The task is to find the share of Te replaced by Se that brings the transverse speed of sound of ZnCu2GeTe4 (I-4) to 1.97 km/s, within 0.01 km/s. Each run is a SevenNet-l3i5 calculation in SevenNet. Runs are available only at 25, 50, 75 and 100 %.

First run: at 25 %, the result is 1.81 km/s.

The search starts at the edge of the range of settings. That first value is already too low. So every remaining candidate lies on one side. Next comes 75 %. The result is 1.90 km/s.

The last step helped but fell short. Going on to 100 % gives 1.97 km/s.

This falls within the tolerance. No further runs are needed.

Below, each run appears once, in the order in which it was made.

```
share replaced (%)  transverse speed of sound (km/s)
25                                              1.81
75                                              1.90
100                                             1.97
```